## Locating the biaxial strain in its plane that yields a desired minimum direct gap for Zn2BrN (single layer)

This section locates the biaxial strain in its plane at which the calculated minimum direct gap of Zn2BrN (single layer) equals 1.013 eV, within 0.002 eV. All runs use LDA in SIESTA 5.4.2. Only the settings -2, -1, 0, +1 and +2 % are admissible for the calculations.

Starting from 0 %, the calculation gives 0.995 eV. This is too low, and one run does not show which direction raises it. A second run at +1 % gives 1.010 eV. The change was in the right direction but too small. Moving further, to +2 %, yields 1.014 eV. This lies within the tolerance, and the search ends after three runs.